**Search of crystals of space group P2_1/m that contain oxygen for a wanted band gap**

Among 11 crystals of space group P2_1/m that contain oxygen, which one reaches a band gap of 2.004 eV, within 0.200 eV? Candidates are calculated one by one with r2SCAN in the unnamed code. Each candidate's mean atomic mass is already available and listed here.

\begin{tabular}{lr}
\hline
candidate & mean atomic mass (u) \\
\hline
Ag2CO3 & 45.96 \\
BeAl2O4 & 18.14 \\
PbTiO3 & 60.61 \\
WMoO6 & 46.97 \\
CsPH2O4 & 28.74 \\
TiSnO3 & 42.91 \\
GeSO3 & 30.54 \\
BeGa2O4 & 30.35 \\
SrTiO3 & 36.70 \\
Sc2Si2O7 & 23.46 \\
TaVO5 & 44.56 \\
\hline
\end{tabular}

Among crystals of space group P2_1/m that contain oxygen, a higher mean atomic mass mostly goes with a smaller band gap, at least in earlier results. That is a useful guide here.

1. A first run on Ag2CO3 yields 0.812 eV.
2. To bring the value up, SrTiO3 is next, as its mean atomic mass is lower (36.70 u). The result is 4.488 eV.
3. Drawing a straight line through the last two points, the target sits near a mean atomic mass of 42.96 u. The closest remaining candidate is TiSnO3 at 42.91 u, which gives 2.331 eV.
4. The last two results, joined by a straight line, reach the target at a mean atomic mass of about 43.85 u. So next is TaVO5, with 44.56 u, giving 1.920 eV.

It falls within the tolerance, so the crystal has been found.